Among 11 crystals of three elements, we looked for one with a shear modulus of 25.1 GPa, within 0.8 GPa. The shear modulus was calculated with SevenNet-l3i5+D3(BJ) in SevenNet 0.13.0, candidate by candidate. Earlier calculations gave the volume per atom of each candidate. The table lists them.

| candidate | structure | volume per atom (Å³) |
|---|---|---|
| LuYO3 | P3m1 | 13.042 |
| Cs3RbO2 | R-3m | 33.836 |
| CaMg2Sb2 | P-3m1 | 27.536 |
| YAgF4 | R-3m | 15.145 |
| Ba3Ta2O8 | R-3m | 17.754 |
| TiSnO3 | P4mm | 13.320 |
| Si2SnO6 | C2 | 13.905 |
| Sn4SeS7 | Pm | 23.371 |
| TiSnS4 | P-3m1 | 20.203 |
| Al4BiAs3 | P3m1 | 24.850 |
| Hf2Se3S | P-3m1 | 23.866 |

For crystals of three elements, earlier data linked volume per atom and shear modulus. A larger volume per atom mostly came with a lower shear modulus. That guided which candidate we tried.

A first calculation on Al4BiAs3 gave a shear modulus of 22.7 GPa. Below the target. A crystal with a smaller volume per atom was needed. We took Sn4SeS7 (23.371 Å³), which gave 17.8 GPa. The value for Sn4SeS7 went the wrong way. Volume per atom did not explain everything. We kept searching. To bring the value up, we move to Ba3Ta2O8, whose volume per atom of 17.754 Å³ is smaller. Its result is 24.7 GPa. That was within the tolerance, so this crystal was the one sought. No more crystals were tried.